The aim of this search is to find the biaxial strain in the (10-10) plane at which the strain normal to the plane of AlInCu2O4 (P-3m1) reaches 1.03 %, within 0.20 %. The question is answered with PBEsol calculations in the unnamed plane-wave code. For this question, the available settings are -2, -1, +1 and +2 %. Runs at any setting in between cannot be made.

At -2 %, the first run gives a value of 2.18 %.
So far the value is too high. Since a crystal that is stretched in a plane usually gets thinner across it, the next setting should lie on the side that corrects this, and +1 % was chosen. It gave -0.96 %.
A straight line through the last two results reaches the target at about -0.9 %. The nearest available setting is -1 %, which gives 1.04 %.
This is within the tolerance, and the search ends here after three runs.